To find the thickness of a film with (001) faces at which CrAl2FeGe2 (P-4m2) has a mean nearest-neighbour distance of 2.5400 Å, within 0.0010 Å, a series of PET-OMat-S calculations was run in UPET 0.3.1. Only the settings 5.7, 11.5, 17.2 and 23 Å were available for the runs.

The search begins at 11.5 Å, with a result of 2.5488 Å.

This is too high, and a single run does not show which direction to go, so a second run is made at 23 Å. It gives 2.5405 Å.

This is within the tolerance of the target, so the search ends here.